# Finding the pressure that gives Nb5Si3 (P6_3/mcm) a target lattice parameter a

Here we search for the pressure that brings the lattice parameter a of Nb5Si3 (P6_3/mcm) to 7.4617 Å within 0.0050 Å, using PET-OMAD-S in UPET. We can only run the calculation at the following settings: 0, 2, 4, 6 and 8 GPa.

The first run, at 4 GPa, gives 7.4763 Å. So far the result is too high. We know that pressure usually shortens the lattice parameters, and this tells us which side to move to. The next setting is 8 GPa, and it gives 7.4289 Å. A straight line through the last two runs reaches the target at about 5.2 GPa. The nearest setting available is 6 GPa, and it gives 7.4521 Å. No available setting meets the target. The neighbouring settings 4 GPa and 6 GPa bracket 7.4617 Å, yet neither result is within the tolerance. We keep 6 GPa as the closest, with 7.4521 Å, and note that a straight line between the two results crosses 7.4617 Å at about 5.2 GPa.